**Candidates among crystals of space group I-4 for a wanted maximum zone-centre phonon frequency without LO shift**

The target was a maximum zone-centre phonon frequency without LO shift of 317 cm⁻¹, within 30 cm⁻¹. The candidates were 13 crystals of space group I-4. I calculated one at a time, with PET-OMat-S in UPET.

The table lists the volume per atom of every candidate. These values come from earlier calculations.

```
candidate   volume per atom (Å³)
HfV2SiO8                    10.0
HfGe5N8                     12.4
HfSiSn2O8                   10.9
HfC5N8                       9.1
Ge5SnN8                     12.3
Al5AsP4                     21.4
BaCuSnTe4                   33.8
SrCdSn2P4                   28.9
HfSi5N8                     10.7
MgCu2SnTe4                  30.7
Li2BeSnS4                   20.0
Cu2ZnSnSe4                  23.9
MgAg2SiTe4                  32.0
```

For crystals of space group I-4, earlier results show a clear trend. A larger volume per atom usually means a lower maximum zone-centre phonon frequency without LO shift. So I picked candidates with that in mind.

The first run was for BaCuSnTe4. It gave a maximum zone-centre phonon frequency without LO shift of 177 cm⁻¹.

The value was too low, so the next candidate needed a smaller volume per atom. MgCu2SnTe4 has 30.7 Å³. Its result was 245 cm⁻¹.

A straight line through the last two results puts the target at a volume per atom of about 27.4 Å³. Of those left, SrCdSn2P4 comes nearest, at 28.9 Å³. It gave 325 cm⁻¹.

That matches 317 cm⁻¹ within the tolerance. This is the one. It took three runs.